Selection from films that contain aluminium on the basis of surface energy

This memo sets out a search among 11 films that contain aluminium for a surface energy of 1.50 J/m² within 0.07 J/m², calculating one candidate at a time with EAM in LAMMPS. Previous calculations provide the mean nearest-neighbour distance for each candidate, as follows.

```
candidate      crystal structure    film  mean nearest-neighbour distance (Å)
AlCo(110)              CsCl type   9.9 Å                                2.402
Al5CoNi4(110)               P4/m   4.6 Å                                2.443
AlCu(100)                   C2/m  13.9 Å                                2.451
MgAl(001)                   P2/m  22.7 Å                                2.884
Al2Co(10-10)               P-3m1   4.8 Å                                2.493
Al7Ni(11-20)               P-6m2   4.2 Å                                2.686
Al4Ni3(001)                 C2/m  13.5 Å                                2.393
AlCu3(010)                P2_1/m   5.4 Å                                2.509
AlNi(11-20)                 R-3m   5.5 Å                                2.473
AlCoNi(11-20)               P3m1   3.9 Å                                2.456
TiAlCu(11-20)               P3m1   5.6 Å                                2.628
```

Past results for films that contain aluminium suggest that a larger mean nearest-neighbour distance mostly means a lower surface energy, and this is used to guide the search.

First candidate: Al4Ni3(001), giving a surface energy of 1.64 J/m². The value exceeds the target. We therefore moved to AlCo(110), whose mean nearest-neighbour distance is larger at 2.402 Å, and obtained 2.84 J/m². The result for AlCo(110) moved away from the target, contrary to the rule of thumb, so the mean nearest-neighbour distance is not the only factor at work. Since the value is too high, the search moves to a larger mean nearest-neighbour distance and takes Al7Ni(11-20) (2.686 Å), which yields 1.19 J/m². From the last two results, a linear estimate puts the target at a mean nearest-neighbour distance of roughly 2.633 Å. Among those left, TiAlCu(11-20) is nearest with 2.628 Å. It yielded 1.42 J/m². This is below the target, so a crystal with a smaller mean nearest-neighbour distance was chosen next: AlCu3(010), whose mean nearest-neighbour distance is 2.509 Å. It gives 1.50 J/m². This crystal meets the requirement, and no further candidates need checking.